Calculations with PBE in VASP 6.6.1 were used to find the share of Ni replaced by Pt at which the lattice parameter a of MnFeNi6 (P4/mmm) came to 3.78 Å, to within 0.03 Å. Runs were available for 0, 33.3, 41.7, 75 and 100 %, and only for these.

The run at 75 % came first and yielded 3.88 Å.

The value was above the target. With one run only the direction was unknown, so 41.7 % was tried next, giving 3.72 Å.

No setting met the tolerance. The target of 3.78 Å lay between the results for the neighbouring settings 41.7 % and 75 %, but neither was close enough. The closest was 41.7 %, with 3.72 Å, and a straight line between the two results reached the target at about 54.2 %.